At which biaxial strain in the (0001) plane does the volume per atom of ZrHfMo4N6 (R3) come to 10.987 Å³? We accept results within 0.020 Å³. The calculations use PET-OMat-S in UPET 0.3.1. Only the following settings are possible for the runs: -1.6, -0.8, 0, +0.8 and +1.6 %.

We start at 0 %. The result is 10.761 Å³.

It is known that stretching a crystal usually gives it more volume. The current value is too low, so the next setting was +1.6 %. This run gave 10.984 Å³.

This is within the tolerance of the target, so the search ends.